This section describes a search for the share of Te replaced by Se that brings the volume per atom of Cd5Te4S (R3m) to 29.3 Å³, with a tolerance of 0.2 Å³. All runs use r2SCAN in VASP 6.6.1. No setting other than 0, 25, 62.5, 75 and 100 % can be used in a run.

The search is started at 100 %, where 28.2 Å³ is found. With the first run made at a limit of the range and its value too low, settings on only one side are left for consideration. 75 % is selected next. The result is 29.4 Å³.

This result is accepted as within the tolerance, and the search is concluded. An exact value of 29.3 Å³ is expected at roughly 77.1 %, as estimated by interpolation between runs.